Our question: at what biaxial strain in the (010) plane does the volume per atom of Ni2PdPtSi4 (Pm) reach 12.97 Å³, within 0.02 Å³? We answer it with LDA calculations in GPAW 26.7.0. The available settings are -2, -1, 0, +1 and +2 %. No values in between can be computed here.

The first run is at 0 %. It gives 13.07 Å³. Physics tells us that stretching a crystal usually gives it more volume. The value is too high, so we step to −1 %. The result is 12.98 Å³. That is within the tolerance, so the search ends.